## Dependence of the density of K2TaCl6 (Fm-3m) on biaxial strain in the (110) plane

For K2TaCl6 (Fm-3m), the biaxial strain in the (110) plane is sought that gives a density of 3.387 g/cm³, with a tolerance of 0.004 g/cm³. All runs use PBEsol in GPAW. Only the settings -1, -0.5, 0, +0.5 and +1 % are available for the calculations.

First setting: +1 %. Result: 3.341 g/cm³. The current result is too low. It is known that stretching a crystal usually lowers its density, so the search moves to 0 %, where the value is 3.385 g/cm³. The result agrees with the target of 3.387 g/cm³ to within the tolerance, so the search is complete after two runs.